Finding the biaxial strain in the (100) plane that gives In2Ag2Au3Sn2 (Imm2) its target mean nearest-neighbour distance

The question for In2Ag2Au3Sn2 (Imm2) is at which biaxial strain in the (100) plane its mean nearest-neighbour distance reaches 2.8293 Å, within 0.0005 Å. We answer it with SevenNet-0 calculations in SevenNet 0.13.0. The choice is restricted to the settings we can actually run, which are -2.25, -1.5, -0.75 and 0 %.

First up is -1.5 %, giving 2.8231 Å. So far the result is too low. We know that stretching a crystal usually moves its atoms apart, so that points to -0.75 % as the next setting. It gives 2.8261 Å. A straight line through the last two runs reaches the target at about +0.05 %. The nearest available setting is 0 %, which gives 2.8290 Å. That result is within the tolerance, which wraps up the search after three runs.

For reference, here are all the runs described above, in the order they were made:

```
strain (%)  mean nearest-neighbour distance (Å)
-1.5                                     2.8231
-0.75                                    2.8261
0                                        2.8290
```